The question here is which of 9 crystals that contain hafnium has a density of 5.4 g/cm³, within 0.3 g/cm³. The density is calculated one candidate at a time with PBEsol in VASP 6.6.1.

To guide the choice, the table below gives the known mean atomic mass of every candidate.

| candidate | structure | mean atomic mass (u) |
|---|---|---|
| HfTa3O8 | Cmmm | 70.8 |
| Zr2HfN4 | Imma | 59.6 |
| HfTiGe2O8 | Immm | 41.6 |
| HfTa2Nb2N5 | R-3m | 79.6 |
| HfIn2CdO6 | P-6m2 | 61.7 |
| HfW3Mo2N6 | P-3m1 | 83.8 |
| Hf2TiMoN4 | I4/mmm | 69.6 |
| HfSi4GeO12 | C2 | 30.9 |
| HfSi2N3 | I4/mmm | 46.1 |

Since earlier results for crystals that contain hafnium show that a higher mean atomic mass mostly goes with a higher density, the mean atomic mass serves as a guide in this search.

Starting with HfTa2Nb2N5, we obtain a density of 12.4 g/cm³. This is too high, so a crystal with a lower mean atomic mass is next: HfTiGe2O8, whose mean atomic mass is 41.6 u. It gives 6.6 g/cm³. A straight line through the last two results places the target at a mean atomic mass of about 33.7 u. The closest remaining candidate is HfSi4GeO12 (30.9 u), which gives 3.6 g/cm³. The search ends here without a match. Based on the results so far and the rule that guided the search, the wanted crystal should have a mean atomic mass between 30.9 u and 41.6 u, but none of the untried candidates falls in that range. The closest result came from HfTiGe2O8, at 6.6 g/cm³.